# Finding the biaxial strain in the (10-10) plane that gives TaVN2 (P-6m2) the wanted mean nearest-neighbour distance

At which biaxial strain in the (10-10) plane does the mean nearest-neighbour distance of TaVN2 (P-6m2) reach 2.1189 Å, within 0.0020 Å? We answer this with PBE calculations in SIESTA 5.4.2. Only -2.4, -1.2, 0, +1.2 and +2.4 % are available as settings for the runs.

The first run, at 0 %, gives 2.1380 Å. With the value too high, we turn to -1.2 %, because stretching a crystal usually moves its atoms apart. This run gives 2.1189 Å. The result falls within the tolerance, and we stop after two runs.